### Finding the pressure that gives Co4NiSi10 (Immm) a target lattice parameter c

The task is to find the pressure at which Co4NiSi10 (Immm) has a lattice parameter c of 18.9818 Å, to within 0.0200 Å. The calculations use SevenNet-0 in SevenNet 0.13.0. Only 0, 2, 4 and 8 GPa can be chosen as settings for a run.

We start at 4 GPa and obtain 18.9120 Å. So far the result is too low. We know that pressure usually shortens the lattice parameters, and this tells us which side to move to. The next setting is 0 GPa, and it gives 19.0780 Å. Drawing a straight line through the last two points, we expect the target at about 2.3 GPa. At 2 GPa, the nearest setting we can use, the result is 18.9941 Å. That is within the tolerance, and the search ends here.